The question is at which biaxial strain in the (0001) plane the density of Al2AsP (R3m) reaches 2.943 g/cm³, within 0.010 g/cm³. Calculations with GFN1-xTB in tblite 0.8.0 answer it. Runs could be performed at 0, +1.5, +3 and +4.5 % and at no other settings.

The first run, at +1.5 %, gives 3.029 g/cm³. It is known that stretching a crystal usually lowers its density. As the current value is too high, the next run uses +4.5 % and gives 2.904 g/cm³. A straight line through the last two runs reaches the target at about +3.6 %. The nearest available setting, +3 %, gives 2.966 g/cm³. The search ends without a match. The settings +3 % and +4.5 % are neighbours whose results bracket the target of 2.943 g/cm³, though both miss the tolerance. The closest result is that of +3 %, at 2.966 g/cm³, and a linear estimate puts the target at about +3.6 %.